The search asks which of 10 films that contain magnesium has an electron affinity of 2.907 eV, within 0.050 eV. The electron affinity is calculated with PBEsol in the unnamed code, one candidate at a time. Earlier calculations supply the band gap of the candidates, and the table below gathers these values.

| candidate | crystal structure | film | band gap (eV) |
|---|---|---|---|
| MgH2(100) | rutile | 11.2 Å | 3.06 |
| MgSc2GeO6(010) | P2_1/c | 5.3 Å | 3.40 |
| MgZn3O4(010) | Cm | 4.9 Å | 1.88 |
| MgZn4S5(100) | Imm2 | 3.8 Å | 2.96 |
| Mg5Se2S3(010) | Cm | 8.2 Å | 2.96 |
| Mg2Zn4Te3S3(010) | Cm | 12.4 Å | 1.77 |
| Mg2Zn3CdO6(10-10) | P31m | 14.9 Å | 1.43 |
| Mg2AlAgS4(100) | I-42m | 8.5 Å | 1.63 |
| Mg3Cd2O5(010) | Immm | 8.9 Å | 1.64 |
| MgHfIn2O6(11-20) | P-3m1 | 3.5 Å | 2.12 |

In earlier results for films that contain magnesium, a smaller electron affinity mostly appears together with a larger band gap, and the search used this relation to decide which candidates to calculate.

1. Calculating Mg3Cd2O5(010) first yields an electron affinity of 3.466 eV.
2. That result is too high, so the next candidate is a crystal with a larger band gap: MgHfIn2O6(11-20), whose band gap is 2.12 eV. It gives 4.114 eV.
3. The result for MgHfIn2O6(11-20) moved away from the target, against the rule of thumb, which shows that the band gap is not all that matters. The search continues from here. To bring the value down, the search turns to MgSc2GeO6(010), which has a larger band gap of 3.40 eV. Its result is 2.946 eV.

This crystal is the one that was looked for, and the search stopped here.